Which pressure brings the mean nearest-neighbour distance of TaNbCN (P3m1) to 2.213 Å, within 0.001 Å? Calculations with PW91 in VASP 6.6.1 can answer this. Please keep in mind that only 0, 2.5, 5 and 7.5 GPa can be computed. Intermediate settings are not accessible.

At 0 GPa, the calculation gives 2.218 Å. At this point the result is too high. It is known that pressure usually brings the atoms closer together, so the search moves to 2.5 GPa. This gives 2.213 Å. The result is within the tolerance, which ends the search after two runs.